## Selecting among crystals that contain phosphorus by minimum direct gap

Among 12 crystals that contain phosphorus, one is sought whose minimum direct gap is 1.4 eV, within 0.1 eV. Each candidate is calculated in turn, using AM05 in SIESTA. These calculations start from structures relaxed with r2SCAN. The candidates and their known values of mean atomic mass are shown below.

| candidate | structure | mean atomic mass (u) |
|---|---|---|
| Al7Sb2As4P | R3m | 55 |
| Ga2InP3 | P6_3mc | 58 |
| GaAlP2 | Pmc2_1 | 40 |
| ZnGeP2 | I-42d | 50 |
| AlGa4P5 | R3m | 46 |
| Ga2In4As3P3 | Cm | 76 |
| ZnSiAsP | Cc | 50 |
| Al4GaAsP4 | R3m | 38 |
| RhPSe | P2_13 | 71 |
| Sr2InPO6 | P4/mmm | 42 |
| Ca2PI | R-3m | 60 |
| BaHfP2O8 | P-3m1 | 42 |

Earlier work on crystals that contain phosphorus gives a rule. A higher mean atomic mass mostly means a smaller minimum direct gap. The search follows this rule.

The first candidate is Sr2InPO6. Its minimum direct gap comes out as 1.8 eV. This is too high. So the next candidate should have a higher mean atomic mass. It is AlGa4P5, with a mean atomic mass of 46 u. It gives 1.8 eV. Since this is too high, ZnGeP2 is chosen next. Its mean atomic mass, 50 u, is higher. It gives 1.4 eV. This is the crystal that was looked for. The search ends here.